## Which of the crystals that contain ytterbium has the wanted maximum zone-centre phonon frequency without LO shift: work so far

Among 11 crystals that contain ytterbium, we want one with a maximum zone-centre phonon frequency without LO shift of 85.4 cm⁻¹, accepting a deviation of up to 20.0 cm⁻¹. The candidates are run one by one with MACE-MPA-0 in MACE.

We start from the volume per atom of each candidate, which earlier calculations provide:

```
candidate  structure  volume per atom (Å³)
YbGdAl2O6      P-3m1                12.230
YbZrSi2         Amm2                19.602
YbScSi2         Amm2                20.249
YbNb2O6       P4/mmm                13.669
YbTe       rock salt                31.828
YbZnS2          R-3m                19.401
YbLaTi2O6     P4/mmm                11.851
YbLaAl2O6      P-3m1                12.884
YbSi            Cmcm                22.704
YbLuAl2O6      P-3m1                11.648
Yb2TiSnO6     P4/mmm                12.248
```

We let earlier results guide the search. For crystals that contain ytterbium, those with a larger volume per atom have mostly shown a lower maximum zone-centre phonon frequency without LO shift. The search begins with YbSi, with a maximum zone-centre phonon frequency without LO shift of 359.2 cm⁻¹. Since the value is too high, we picked YbTe, which has a larger volume per atom of 31.828 Å³. The result is 98.1 cm⁻¹. This crystal meets the target within the tolerance, so no further candidates were needed after two runs.